## Searching crystals that contain zirconium for a target mean nearest-neighbour distance

Among 11 crystals that contain zirconium, one with a mean nearest-neighbour distance of 2.214 Å to within 0.020 Å is sought. Each candidate in turn is calculated with PBEsol in Quantum ESPRESSO.

For all candidates, the mean atomic mass is known beforehand. It is listed below.

```
candidate   structure  mean atomic mass (u)
ZrHfW2N4O4         P1                    63
ZrHfNi2Si4         Pm                    62
Sr2ZrVO6       P4/mmm                    41
ZrGa12          Fm-3m                    71
Ca2ZrTiO6      P4/mmm                    32
CaZrCu2S4          Pc                    48
Zr3Si3N8         R-3m                    34
Ca2ZrPbO6      P4/mmm                    47
Zr3GeO8          C2/m                    40
KLaZr2O6         Pmm2                    46
BaZrCl2O2        P4mm                    55
```

Among crystals that contain zirconium, a higher mean atomic mass has mostly gone together with a larger mean nearest-neighbour distance in earlier results, and the choice of candidates follows this trend.

For Sr2ZrVO6, the first candidate, the calculated mean nearest-neighbour distance is 2.103 Å.

Too low a result calls for a higher mean atomic mass. The choice falls on CaZrCu2S4, whose mean atomic mass is 48 u, and it gives 2.349 Å.

The last two results, joined by a straight line, point to a mean atomic mass of about 44 u. The next candidate is KLaZr2O6, whose mean atomic mass of 46 u comes closest, and it gives 2.177 Å.

Since the value is too low, Ca2ZrPbO6 is chosen next for its higher mean atomic mass of 47 u. It yields 2.225 Å.

This crystal meets the target, and the search ends after four runs.